Selecting from films that contain yttrium by surface energy

The search covers 11 films that contain yttrium. For each candidate, the chgnet package calculates the surface energy with CHGNet 0.3.0. The target is 0.71 J/m², with a tolerance of 0.02 J/m².

The table below gives the known mean nearest-neighbour distance of each candidate. The values are taken from earlier calculations.

```
candidate	crystal structure	film	mean nearest-neighbour distance (Å)
YCrO3(001)	Pnma	5.2 Å	2.02
LaYO3(11-20)	P3m1	7.6 Å	2.22
Y3Ru(100)	Pnma	7.2 Å	2.83
YNi2B2C(100)	I4/mmm	5.3 Å	1.83
YAlO3(11-20)	R-3c	8.0 Å	1.95
YSn3(111)	Cu3Au type	5.4 Å	3.19
Y2ZnNiO6(11-20)	R-3	5.4 Å	1.97
Y2Sc2Si3(11-20)	P-6m2	7.1 Å	2.68
YNi(010)	Pnma	4.1 Å	2.56
LuYO3(11-20)	P3m1	5.4 Å	2.13
Y2O3(0001)	P-3m1	11.6 Å	2.29
```

Earlier results for films that contain yttrium show that those with a larger mean nearest-neighbour distance mostly have a lower surface energy. This guides the choice of candidates.

The first candidate is YCrO3(001). Its surface energy comes out as 1.12 J/m². The value exceeds the target. A crystal with a larger mean nearest-neighbour distance is chosen next: Y2Sc2Si3(11-20), at 2.68 Å. It gives 0.78 J/m². The linear estimate through the last two points is a mean nearest-neighbour distance of about 2.82 Å. No remaining candidate matches it exactly. Y3Ru(100) is nearest, at 2.83 Å, and gives 0.71 J/m². This crystal is the one that was looked for. The search ends here.